# Finding the pressure that gives CaSnO3 (R-3) a target density

The search looks for the pressure that brings the density of CaSnO3 (R-3) to 5.25 g/cm³ within 0.02 g/cm³, using PBE+D3(BJ) calculations in SIESTA 5.4.2. The available settings are 0, 3, 6, 9 and 12 GPa. Runs at other settings are not possible.

The first run, at 0 GPa, gives 5.02 g/cm³. The value is too low, and pressure raises the density. The next setting is therefore 3 GPa, with a result of 5.14 g/cm³.

Drawing a straight line through the last two runs puts the target at about 5.8 GPa. The run at 6 GPa, nearest to it, gives 5.25 g/cm³. The target is met at 6 GPa, with 5.25 g/cm³.